This section searches 10 crystals that contain beryllium for one whose minimum direct gap is 3.28 eV, within 0.10 eV. Each candidate is calculated in turn with HSE06@PBE in GPAW 26.7.0. Before these calculations, the structures were relaxed with LDA.

The mean atomic mass of each candidate is already known and is listed below.

| candidate | mean atomic mass (u) |
|---|---|
| BeGaAgS3 (P-1) | 47 |
| Zn3BeCd4S8 (Pm) | 57 |
| MgBe2P2 (P-3m1) | 21 |
| Zn3BeCd4O8 (Pm) | 49 |
| CaBe2As2 (P-3m1) | 42 |
| MgBe2N2 (P-3m1) | 14 |
| CaBe3O8 (R-3) | 16 |
| MgBe2As2 (P-3m1) | 38 |
| Zn3BeCd4Se8 (Pm) | 80 |
| Zn3BeCd4Te8 (Pm) | 105 |

Since earlier results for crystals that contain beryllium show that those with a higher mean atomic mass mostly have a smaller minimum direct gap, the mean atomic mass of each candidate offered a guide to where its minimum direct gap would lie. Starting with CaBe2As2, the calculation gives 2.25 eV. This is too low, so a crystal with a lower mean atomic mass is next: MgBe2P2, whose mean atomic mass is 21 u. It gives 3.59 eV. This is above the target, and MgBe2As2 is chosen next for its higher mean atomic mass of 38 u. It yields 3.26 eV. This crystal is the one that was looked for, and the search ends after three runs.